At which strain along [010] under uniaxial stress does the density of SiGe3O8 (C2) come to 3.46 g/cm³, to within 0.01 g/cm³? This question is addressed through PBEsol calculations carried out in VASP. The available settings are limited to -2, -1, 0, +1 and +2 %, and calculations at intermediate values are not possible.

The initial run was made at −1 % and produced 3.54 g/cm³. The value obtained so far is too high. Since stretching a crystal usually lowers its density, the next run was made at +1 %, which gives 3.49 g/cm³. A straight line through the last two runs reaches the target at about +2.2 %. The nearest available setting is +2 %, which gave 3.46 g/cm³. This value agrees with the target of 3.46 g/cm³ within the tolerance, and the search ends here.